**A target band gap among crystals that contain sulfur**

Calculations with HSE06 in VASP search 13 crystals that contain sulfur for a band gap of 4.269 eV, within 0.100 eV. One candidate is calculated at a time.

Each candidate's mean atomic mass is known beforehand, as listed below.

| candidate | structure | mean atomic mass (u) |
|---|---|---|
| Zr2HfTiS8 | C222 | 55.4 |
| Sr2CaS3 | P-3m1 | 51.9 |
| Ba2SO | Cc | 80.7 |
| Mg2InAgS4 | I-42m | 49.9 |
| Mg6SeS5 | P-62m | 32.1 |
| CdPb2SeS2 | P-3m1 | 111.7 |
| SrS3 | Aea2 | 46.0 |
| Be4SO3 | Imma | 14.5 |
| CdAg2SnTe3S | P1 | 107.7 |
| GaCd2AuS4 | I-42m | 77.5 |
| ZnIn2Se3S | Cm | 80.6 |
| Mg2Zn3Se4S | R3m | 59.3 |
| AgSbSeS | R3m | 85.2 |

The search was guided by earlier results for crystals that contain sulfur. In these, the band gap is mostly smaller where the mean atomic mass is higher.

The search begins with ZnIn2Se3S, which gives 1.919 eV. The result is too low. The next crystal, Mg6SeS5, has a lower mean atomic mass of 32.1 u. It yields 4.205 eV. The crystal meets the condition. The search took two runs.